**Density of Sn2SeS (Amm2) as a function of pressure**

At which pressure does the density of Sn2SeS (Amm2) reach 5.666 g/cm³, within 0.010 g/cm³? We answer this with rVV10 calculations in the unnamed plane-wave code. Calculations are available only at 0, 0.5, 1 and 2 GPa.

We begin at 1 GPa and obtain 5.537 g/cm³.
Because pressure raises the density, a value that is too low points to 2 GPa. It gives 5.666 g/cm³.
The result lies within tolerance, so the search stops after two runs.